## Finding the biaxial strain in its plane at which WTeSe (single layer) reaches a target minimum direct gap

Calculations with rev-vdW-DF2 in CP2K were used to determine the biaxial strain in its plane at which WTeSe (single layer) attains a minimum direct gap of 1.23 eV, within 0.02 eV. Only the settings 0, +1.2, +2.4 and +4.8 % are accessible in the present set of runs.

The first run, at 0 %, gives 1.38 eV.

+1.2 % was tried next, because the first run, made at the end of the range of settings, gave a value that was too high and left candidates on one side only. It gave 1.24 eV.

The result agrees with the target of 1.23 eV within the tolerance, so the search stopped here.